Which strain along [001] under uniaxial stress gives NaAgO (I4/mmm) the right uniaxial stress

Here we're looking for the strain along [001] under uniaxial stress that gives NaAgO (I4/mmm) a uniaxial stress of 0.5 GPa, within 0.1 GPa. The calculations are done with PBE in VASP. We can only run it at -2, -1, +1 and +2 %, so those are the settings to pick from.

The first run, at −2 %, gives −1.4 GPa. The value so far is too low, and we know that more stretching needs more tensile stress. That points us to −1 %, which gives −0.6 GPa. The linear estimate from the last two runs puts the target at about +0.4 %. At +1 %, the nearest option, we get 0.6 GPa. That lands inside the tolerance around the target of 0.5 GPa, so we stop.